We go through 12 crystals that contain gallium one at a time, computing the Young's modulus with MACE-MPA-0 in MACE, until one lands within 6 GPa of 63 GPa. Earlier calculations give the formation energy for each candidate, listed in the table below.

| candidate | structure | formation energy (eV/atom) |
|---|---|---|
| Sc2AlGa3P5N | P31m | -0.52 |
| TiGaSb | Fdd2 | -0.34 |
| AlGa2In2N5 | Imm2 | -0.46 |
| Al2GaB3P6 | P3m1 | -0.18 |
| AlGa2BSb4 | Cm | 0.06 |
| LaAl2Ga5O12 | R3 | -2.41 |
| TaGaO4 | I4_1/amd | -2.50 |
| Ga2PdPt5 | I4/mmm | -0.45 |
| Al2GaIn3Cu6O12 | P-31m | -1.54 |
| Sc2GaInO6 | Cm | -2.69 |
| AlGaCu2O4 | P-3m1 | -1.83 |
| Zn2GaAgTe4 | I-42m | -0.40 |

For crystals that contain gallium, earlier results link a higher formation energy to a lower Young's modulus in most cases. That guides which candidate comes next. LaAl2Ga5O12 goes first, with a Young's modulus of 194 GPa. The result lies above the target. Next is Al2GaB3P6, whose formation energy is higher (-0.18 eV/atom), and it yields 107 GPa. Too high. We pick AlGa2BSb4 with a higher formation energy of 0.06 eV/atom and obtain 65 GPa. That settles it. This crystal is the one sought, found after three runs.